### Searching crystals that contain germanium for a target bulk modulus

Among 11 crystals that contain germanium, one with a bulk modulus of 64.6 GPa is sought, within 5.0 GPa. The candidates are calculated one by one with PET-OMat-S in UPET 0.3.1. Each candidate has a known mean nearest-neighbour distance from previous calculations. The table shows these values.

| candidate | mean nearest-neighbour distance (Å) |
|---|---|
| Li2GeTe3 (Imm2) | 2.650 |
| Ni8Si5Ge3 (Pm) | 2.312 |
| Li2AlGa2Ge (P1) | 2.634 |
| Co2Pd4SiGe2 (Pm) | 2.394 |
| Li18Si5Ge3 (P3m1) | 2.548 |
| Li3Co4Ni2Ge3 (Imm2) | 2.419 |
| Ti2V2Si3Ge (Pm) | 2.476 |
| Zn2Ge2Te3Se (P4/mmm) | 2.775 |
| Ge3Pb (P3m1) | 2.595 |
| ZrTiSi3Ge (C2) | 2.629 |
| Al3Mo3Si2Ge (C2) | 2.591 |

For crystals that contain germanium, earlier data link mean nearest-neighbour distance and bulk modulus in opposite directions. A larger mean nearest-neighbour distance mostly comes with a lower bulk modulus. The search follows this link. The search starts with Ni8Si5Ge3. The result is 152.1 GPa. The value is too high. The next crystal, Li18Si5Ge3, has a larger mean nearest-neighbour distance of 2.548 Å. The result is 37.4 GPa. The last two results, joined by a straight line, suggest a mean nearest-neighbour distance of about 2.492 Å. Ti2V2Si3Ge is nearest among those left, at 2.476 Å. It gives 149.0 GPa. The search stops with no crystal found. To fit, a crystal would need a mean nearest-neighbour distance of at least 2.476 Å and at most 2.548 Å. This follows from the results of three runs and from the rule used to pick candidates. No remaining candidate has such a mean nearest-neighbour distance. The nearest value came from Li18Si5Ge3, which has 37.4 GPa.